**Screening bismuth-doped crystals that contain antimony by their change in volume per atom**

Calculations with PET-OMAD-S in UPET are used to identify which of 11 bismuth-doped crystals that contain antimony reaches a change in volume per atom of 0.284 %, within 0.040 %, by taking the candidates one at a time. From earlier calculations, we know the distance to the site's neighbours of each candidate. The values are collected in the table below.

| candidate | crystal structure | defect | mean distance to neighbours (Å) |
|---|---|---|---|
| Au5Sb | R32 | Bi-doped, cell of 24 atoms | 2.999 |
| PdSb | NiAs type | Bi-doped, cell of 32 atoms | 2.825 |
| Ag3AuPb3Sb | Pmm2 | Bi-doped, cell of 32 atoms | 3.469 |
| CaZn2Sb2 | P-3m1 | Bi-doped, cell of 30 atoms | 3.202 |
| AuSb2 | Pa-3 | Bi-doped, cell of 24 atoms | 2.877 |
| SnSb2Te2Se2 | R-3m | Bi-doped, cell of 28 atoms | 2.945 |
| Cu3SbSe4 | Pmn2_1 | Bi-doped, cell of 32 atoms | 2.738 |
| Sb4Te5Se | P1 | Bi-doped, cell of 40 atoms | 3.025 |
| Hf4CoIr3Sb4 | P-43m | Bi-doped, cell of 24 atoms | 2.971 |
| Al3In4Sb7 | Cm | Bi-doped, cell of 42 atoms | 2.858 |
| CdSbS2Br | C2/m | Bi-doped, cell of 30 atoms | 2.824 |

The choice of candidates is guided by what earlier results show for bismuth-doped crystals that contain antimony, namely that those with a larger distance to the site's neighbours mostly have a smaller change in volume per atom. For the first candidate, Bi-doped Al3In4Sb7, the change in volume per atom is found to be 0.390 %. Because the last value is too high, the next candidate should have a larger distance to the site's neighbours. Bi-doped AuSb2, at 2.877 Å, is chosen and yields 0.673 %. The result for Bi-doped AuSb2 moved away from the target, against the rule of thumb, so the distance to the site's neighbours is clearly not all that counts. The search continues nonetheless. Being above the target, the result points toward a larger distance to the site's neighbours, so we calculate Bi-doped Au5Sb (2.999 Å) and find 0.843 %. The calculation for Bi-doped Au5Sb goes against the rule of thumb, since the result moved away from the target. Other factors besides the distance to the site's neighbours matter, but we continue the search. Since the value lies above the target, we turn to a crystal with a larger distance to the site's neighbours, namely Bi-doped CaZn2Sb2 with 3.202 Å, and obtain 0.681 %. That result is too high, so a crystal with a larger distance to the site's neighbours comes next: Bi-doped Ag3AuPb3Sb, whose distance to the site's neighbours is 3.469 Å. It gives 0.257 %. This is within the tolerance around the target of 0.284 %, so the crystal sought has been found.